## Which biaxial strain in the (001) plane gives Co2NiB (Pnma) the wanted volume per atom

The aim is to find the biaxial strain in the (001) plane at which Co2NiB (Pnma) has a volume per atom of 9.098 Å³, to within 0.009 Å³. Calculations use PBEsol in VASP 6.6.1. Runs are possible only at 0, +0.75, +1.5 and +2.25 %, so the answer is limited to these settings.

A first run at 0 % yields 9.041 Å³.

Setting +0.75 % is tried next and gives 9.101 Å³. The choice follows from the last result being too low, since stretching a crystal usually gives it more volume.

That meets the target of 9.098 Å³ within the tolerance. The search ends after two runs.